Target: a mean nearest-neighbour distance of 2.0655 Å ± 0.0010 Å for Sr2HfTiO6 (Amm2). The setting varied is biaxial strain in the (001) plane, and each run is a PBE calculation in VASP. The available settings are limited to -3, -2, -1 and 0 %.

The search begins at 0 %, which yields 2.0869 Å. It is known that stretching a crystal usually moves its atoms apart. As the value at this point was too high, -2 % was chosen next and returned 2.0731 Å. Drawing a straight line through the last two results puts the target near -3.1 %. At -3 %, the nearest setting available, the value is 2.0655 Å. This is within the tolerance of the target, so the search ends here.